**Target work function within films with (10-10) faces that contain phosphorus**

This search goes through 8 films with (10-10) faces that contain phosphorus, one at a time, until one shows a work function of 4.61 eV within 0.02 eV. Method: PBEsol in the unnamed code. Mean nearest-neighbour distance of each candidate, from earlier calculations:

```
candidate,crystal structure,film,mean nearest-neighbour distance (Å)
Ta3Mo9P4N8(10-10),–,"7 Å, P at the surface",2.1693
Mn2P(10-10),P-62m,15.6 Å,2.2847
Ti2Cr2Sb3P(10-10),–,"14 Å, P at the surface",2.6149
Ni6Ge2P(10-10),P-62m,15.9 Å,2.2685
Mo3P2C(10-10),R32,9.4 Å,2.2417
Sr3P2(10-10),P-3m1,4.4 Å,2.9354
Ti3Mo3P2N4(10-10),–,"7 Å, P at the surface",2.1458
VP(10-10),NiAs type,13.4 Å,2.3374
```

The choice follows earlier results for films with (10-10) faces that contain phosphorus: those with a larger mean nearest-neighbour distance mostly have a smaller work function.

First candidate: Ta3Mo9P4N8(10-10), with a work function of 5.04 eV. The value lies above the target. A larger mean nearest-neighbour distance is called for, and VP(10-10), at 2.3374 Å, gives 4.81 eV. Since the value is too high, Ti2Cr2Sb3P(10-10) is tried next for its larger mean nearest-neighbour distance of 2.6149 Å. It gives 4.61 eV. Found after three runs: this crystal is within the tolerance of the target value.